## Selecting from crystals of space group R3m that contain selenium by Fermi velocity

One at a time, 8 crystals of space group R3m that contain selenium are calculated with PBE in FLEUR MaX-R8.1 until one has a Fermi velocity of 1.0 ×10⁵ m/s, within 0.2 ×10⁵ m/s. These calculations use structures previously relaxed with PBEsol.

Each candidate comes with a known mean atomic mass, listed below.

| candidate | mean atomic mass (u) |
|---|---|
| KTiSe2 | 61.2 |
| AuBiSeO | 125.2 |
| AuBiSeS | 129.2 |
| CrAgTeSe | 91.6 |
| KVSe2 | 62.0 |
| AuBiTeSe | 153.1 |
| ZrAgTeSe | 101.4 |
| HgPbTeSe | 153.6 |

The choice is guided by earlier results for crystals of space group R3m that contain selenium: where the mean atomic mass is higher, the Fermi velocity is mostly higher as well. The first result, for AuBiSeS, is 5.8 ×10⁵ m/s. This is above the target. A candidate with a lower mean atomic mass should help, and KVSe2 has one, at 62.0 u. Its result is 0.9 ×10⁵ m/s. This is the crystal that was looked for, and the search ends.